**Tuning the maximum atomic spin moment of SrRu2PbO6 (I-42m) by biaxial strain in the (110) plane**

The question is at which biaxial strain in the (110) plane the maximum atomic spin moment of SrRu2PbO6 (I-42m) equals 0.949 μB, to within 0.005 μB. It is answered by optB88-vdW calculations carried out in SIESTA 5.4.2. Atomic positions and cell parameters were taken from a preceding PBEsol relaxation. Runs are available only at the following settings: -1, -0.5, 0, +0.5 and +1 %.

First run: setting 0 %, result 0.929 μB. Result too low. To establish the direction, the next run is at -1 %: 0.847 μB.

Reversing direction, the run at +0.5 % gives 0.952 μB. The search is terminated: the tolerance is satisfied after three runs.